Which of the crystals that contain magnesium comes closest to a target formation energy

The question is which of 12 crystals that contain magnesium has a formation energy of -0.81 eV/atom, within 0.10 eV/atom. The formation energy is calculated with r2SCAN in the unnamed code, one candidate at a time.

Here is the volume per atom for each candidate, taken from earlier calculations:

```
candidate    structure  volume per atom (Å³)
SrMg2O3           Immm                12.206
MgGeSn2O6           R3                12.279
MgZnTe2          I-42d                31.132
SrMg2InSn         I4mm                27.939
Li4MgBi3        I4/mmm                22.916
MgAlGaO4          Imma                 9.900
MgZn2Hg2Te5      I-4m2                32.299
MgCuO2           P-6m2                10.823
Mg2SiGeN4         P2_1                11.148
MgZnSeS           P3m1                22.755
Ca3MgO4         P4/mmm                12.827
Ba4MgO5           I4/m                18.778
```

To pick the next candidate, it helps that earlier results for crystals that contain magnesium show the formation energy mostly rising with the volume per atom: a larger volume per atom tends to mean a higher formation energy.

For MgZn2Hg2Te5, the first candidate, the calculation gives -0.50 eV/atom. With the last result too high, MgZnTe2 follows (volume per atom 31.132 Å³, which is smaller), and it gives -0.80 eV/atom. It falls within the tolerance, so the crystal has been found.